# Finding the pressure that gives ZnO (wurtzite) a target lattice parameter c

The aim here is to find the pressure at which ZnO (wurtzite) has a lattice parameter c of 5.198 Å, within 0.004 Å, using PBEsol calculations in VASP. The workflow supports runs at the following settings only: 0, 2.5, 5 and 7.5 GPa.

A first calculation at 0 GPa returns 5.225 Å. At this point the result is too high. It is known that pressure usually shortens the lattice parameters, so the search moves to 5 GPa, obtaining 5.169 Å. Drawing a straight line through the two most recent points suggests about 2.4 GPa. The closest setting that can be used is 2.5 GPa, yielding 5.196 Å. This meets the target of 5.198 Å within the tolerance, which concludes the search.

The following table records each of the runs in turn, from first to last.

```json
[
  {"pressure (GPa)": 0, "c (Å)": 5.225},
  {"pressure (GPa)": 5, "c (Å)": 5.169},
  {"pressure (GPa)": 2.5, "c (Å)": 5.196}
]
```